Find the strain along [001] under uniaxial stress that brings the uniaxial stress of SrTe (rock salt) to -1.025 GPa within 0.200 GPa. Calculations use rSCAN in GPAW. Restrict the search to -2.4, -1.2, +1.2 and +2.4 %, since these are the only settings at which runs can be carried out.

The first run, at +2.4 %, gives 1.637 GPa. The current result is too high. Given that more stretching needs more tensile stress, +1.2 % is the sensible next choice, and it yields 0.883 GPa. Linearly, the target would lie at about -1.8 %. The closest setting available is -2.4 %. It gives -2.219 GPa. A straight line through the two latest results meets the target near -1.0 %, so the next run is at -1.2 %: -1.027 GPa. The result agrees with the target of -1.025 GPa within the tolerance, so no further runs are needed.